## Which of the films with (11-20) faces reaches the wanted ionisation energy

Target: an ionisation energy of 4.566 eV ± 0.060 eV, among 9 films with (11-20) faces. Each ionisation energy is calculated individually with rSCAN in VASP 6.6.1. Structures come from an earlier relaxation with PBEsol.

Known values of band gap from earlier calculations are collected here for all candidates.

| candidate | crystal structure | film | band gap (eV) |
|---|---|---|---|
| Al2SbP(11-20) | R3m | 10.3 Å | 0.6 |
| Al2O3(11-20) | R-3 | 9.6 Å | 4.2 |
| Ge2SnTe2Se(11-20) | P3m1 | 6.3 Å | 0.5 |
| AlInAs2(11-20) | R3m | 8.3 Å | 1.4 |
| ZnHgSeS(11-20) | P3m1 | 8.1 Å | 1.7 |
| BiSb(11-20) | R3m | 11.1 Å | 0.2 |
| LiAlO2(11-20) | R-3m | 8.4 Å | 4.1 |
| AlInP2(11-20) | R3m | 8.0 Å | 1.7 |
| Ga3In2P5(11-20) | R3m | 7.9 Å | 1.5 |

Previous results for films with (11-20) faces show band gap and ionisation energy rising together in most cases, with a larger band gap usually paired with a higher ionisation energy. This guides the selection.

The first candidate is Al2O3(11-20), with an ionisation energy of 7.717 eV. Too high. The next candidate, Ge2SnTe2Se(11-20), has a smaller band gap of 0.5 eV and gives 4.773 eV. A linear estimate from the last two results points to a band gap near 0.2 eV. The closest remaining candidate is BiSb(11-20), at 0.2 eV, with a result of 4.524 eV. The search therefore ends here, with this crystal as the one sought.